Selection among crystals of space group R-3m by formation energy

The search covers 14 crystals of space group R-3m. Its aim is a formation energy of −0.594 eV/atom, within 0.100 eV/atom. Each step is one calculation with MACE-MPA-0 in MACE. Earlier calculations provide the mean nearest-neighbour distance for all candidates. The table gives them.

| candidate | mean nearest-neighbour distance (Å) |
|---|---|
| InAuS2 | 2.39 |
| NbGeO4 | 2.12 |
| TaW | 2.79 |
| Al2In2CoAu | 2.54 |
| Nb4AlN5 | 2.16 |
| Sc5PN4 | 2.28 |
| Zn2Al3GaO8 | 1.95 |
| Li2ScTaIr4 | 2.62 |
| Zr3HfO8 | 2.21 |
| Hf3W2N5 | 2.22 |
| CoRu3 | 2.62 |
| CsIBr2 | 3.00 |
| Ta8C5 | 2.18 |
| Co2PtRh | 2.62 |

The choice of candidate follows a rule for crystals of space group R-3m. In earlier results, a larger mean nearest-neighbour distance mostly came with a higher formation energy.

1. Candidate one is Nb4AlN5. The calculated value is −0.956 eV/atom.
2. A result that is too low calls for a larger mean nearest-neighbour distance. The candidate Sc5PN4 has 2.28 Å. It yields −1.789 eV/atom.
3. The step to Sc5PN4 went the wrong way. The rule of thumb does not always hold. The mean nearest-neighbour distance is one factor among others. A result that is too low calls for a larger mean nearest-neighbour distance. The candidate Li2ScTaIr4 has 2.62 Å. It yields −0.574 eV/atom.

With this result the search is complete after three runs. This crystal is the answer.